**Strain along [0001] under uniaxial stress as a control on the mean nearest-neighbour distance of AlInO3 (R3m)**

Using PBE in VASP, we look for the strain along [0001] under uniaxial stress that brings the mean nearest-neighbour distance of AlInO3 (R3m) to 1.9524 Å, allowing a tolerance of 0.0006 Å. Calculations are available only at the following settings: -0.8, 0, +0.8 and +1.6 %.

The search opens with a run at 0 %, which gives 1.9569 Å. The current value is too high, and the physics offers a clear guide here: stretching a crystal usually moves its atoms apart. Following this, the search turns to -0.8 %, where the value is 1.9521 Å. The target is reached at -0.8 %, where the value is 1.9521 Å. An interpolation between the runs places the exact value of 1.9524 Å near -0.750 %.